The aim is to find the share of In replaced by Al at which GaIn3O6 (R3) has a lattice parameter c of 13.3236 Å, within 0.0600 Å. Each run is a PBEsol calculation in Quantum ESPRESSO. Only 0, 33.3, 66.7 and 100 % are possible as settings for the runs.

The first setting is 33.3 %, and it gives 13.7405 Å.

The result is too high, but a single run does not show the direction. The next run, at 66.7 %, gives 13.3197 Å. This is within the tolerance, and the search ends after two runs.